The question is which of 14 crystals of three elements has a minimum direct gap of 2.85 eV, within 0.09 eV. I calculated the minimum direct gap for one candidate at a time, with r2SCAN+rVV10 in the unnamed plane-wave code.

Earlier calculations give the mean nearest-neighbour distance of each candidate. Here they are:

```
candidate         mean nearest-neighbour distance (Å)
ZnSnSe2 (P-6m2)                                  2.54
Ga3AlN4 (P3m1)                                   1.92
SiHCl2 (P2_1/c)                                  1.76
Li2Nb4O11 (C2/m)                                 1.84
Sc4BN5 (C2/m)                                    2.07
Ga2TeSe (R3m)                                    2.50
Zn5CdSe6 (P3m1)                                  2.46
ZnSnTe2 (P-6m2)                                  2.73
Sn3I5Br (P3m1)                                   3.14
Cd2SeS (P4/nmm)                                  2.70
BiFeO3 (R3c)                                     2.01
Sc2Te2Se (R-3m)                                  2.83
Lu2Ge2O5 (P-3m1)                                 2.26
W2TeSe3 (P3m1)                                   2.57
```

The choice was guided by earlier results for crystals of three elements. In those, a larger mean nearest-neighbour distance mostly came with a smaller minimum direct gap.

1. The first candidate is Sc4BN5. Its minimum direct gap comes out as 1.32 eV.
2. The result is below the target. I moved to a crystal with a smaller mean nearest-neighbour distance, SiHCl2 with 1.76 Å. It comes out at 4.96 eV.
3. The last two results, on a straight line, reach the target at a mean nearest-neighbour distance near 1.94 Å. Among the candidates left, Ga3AlN4 is nearest with 1.92 Å. It comes out at 2.80 eV.

So this is the crystal that meets 2.85 eV.